We look for a minimum optical phonon frequency of 65.45 cm⁻¹, within 2.00 cm⁻¹, among 12 crystals of space group Cm. The candidates are calculated one after the other with PBEsol, run in the unnamed plane-wave code. Earlier calculations give the mean nearest-neighbour distance of each candidate. The table below lists these values.

| candidate | mean nearest-neighbour distance (Å) |
|---|---|
| ZnAlCuSe3 | 2.386 |
| Si5Ge3 | 2.373 |
| Ga3SbAsP | 2.421 |
| Al3SbAsP | 2.435 |
| In3SbAsP | 2.610 |
| Al4SbP3 | 2.397 |
| Sc3AlGaN5 | 2.122 |
| In4I2BrCl | 3.062 |
| Al4SbAs3 | 2.482 |
| SiGeSnN4 | 1.903 |
| Ga5InP6 | 2.365 |
| AlGa3Sb2As2 | 2.505 |

In earlier results for crystals of space group Cm, crystals with a larger mean nearest-neighbour distance mostly show a lower minimum optical phonon frequency. The choice of candidate follows this trend.

1. We begin with AlGa3Sb2As2. Its minimum optical phonon frequency comes out as 47.01 cm⁻¹.
2. That is too low, so next we pick a crystal with a smaller mean nearest-neighbour distance: Ga5InP6, at 2.365 Å. It gives 70.76 cm⁻¹.
3. Drawing a straight line through the last two results, we expect the target near a mean nearest-neighbour distance of 2.396 Å. The closest remaining candidate is Al4SbP3 at 2.397 Å, and it gives 64.45 cm⁻¹.

We are now within the tolerance, so this is the crystal the search was meant to find.